The question is which of 10 crystals of space group P4/mmm that contain oxygen has an elastic constant C44 of 57.69 GPa, within 3.00 GPa. The elastic constant C44 is calculated for one candidate at a time with r2SCAN in VASP 6.6.1.

The formation energy values below come from earlier calculations, one for each candidate.

| candidate | formation energy (eV/atom) |
|---|---|
| SrCaO2 | -3.08 |
| SrCuO2 | -1.95 |
| CaTaNO2 | -2.56 |
| SrCdO2 | -2.09 |
| SrAgO2 | -1.70 |
| SrAuO2 | -1.62 |
| InAgO | -0.34 |
| BaTaNO2 | -2.62 |
| MgCdO2 | -1.99 |
| CaCdO2 | -2.27 |

In crystals of space group P4/mmm that contain oxygen, the formation energy and elastic constant C44 have tended to move in opposite directions in earlier results: a higher formation energy mostly means a lower elastic constant C44. That guides the search. First up is SrAgO2, and its elastic constant C44 is 27.84 GPa. This is too low. Going to a lower formation energy leads to CaCdO2, at -2.27 eV/atom, which gives 65.74 GPa. The linear estimate from the last two results is a formation energy of roughly -2.15 eV/atom. SrCdO2, with -2.09 eV/atom, is the closest of those left, and its result is 56.05 GPa. That is within tolerance, so this crystal is the answer to the search.